### Finding the pressure at which Cs2AuPtO6 (Fm-3m) attains a target density

This section determines the pressure at which Cs2AuPtO6 (Fm-3m) has a density of 8.9 g/cm³, to within 0.1 g/cm³, using PET-OMat-S calculations in UPET. I could run the calculations only at the following settings: 0, 5, 10, 15 and 20 GPa.

The first run, at 0 GPa, gave 7.9 g/cm³.

It is known that pressure raises the density. Because the current value was too low, this pointed to 5 GPa as the next setting, and the run there gave 8.5 g/cm³.

The last two runs, joined by a straight line, point to about 8.3 GPa. I therefore calculated at 10 GPa and obtained 8.9 g/cm³.

This falls within the tolerance, and the search was complete.